Among 15 crystals of space group C2/m that contain tellurium, we want one with a band gap of 1.330 eV, give or take 0.060 eV. The calculations use PBE in CP2K 2026.2 and treat one candidate per run.

Earlier calculations give the volume per atom of each candidate, listed in the table below.

| candidate | volume per atom (Å³) |
|---|---|
| K2LaScTe4 | 36.54 |
| Pb4Te2SeS | 31.80 |
| Te | 33.11 |
| K2LaLuTe4 | 37.65 |
| RbKLa2Te4 | 40.99 |
| K2LaYTe4 | 38.03 |
| Pb4TeSe2S | 30.68 |
| PdTeSe | 23.50 |
| InCuTe2 | 25.86 |
| Cd5HgTe6 | 30.64 |
| Pb2TeS | 31.19 |
| Bi4TeSeO4 | 20.39 |
| CdPb5Te6 | 34.35 |
| Sn4TeSeS2 | 27.83 |
| Cs2LaYZn2Te6 | 39.30 |

Earlier results for crystals of space group C2/m that contain tellurium show that those with a larger volume per atom mostly have a larger band gap. This guides which candidate to try next.

The first candidate is Pb2TeS, and its band gap comes out as 0.621 eV. The target lies above this result, so the search continues with K2LaYTe4, which has a larger volume per atom of 38.03 Å³. It yields 1.361 eV. That settles it after two runs: this crystal is the one we were looking for.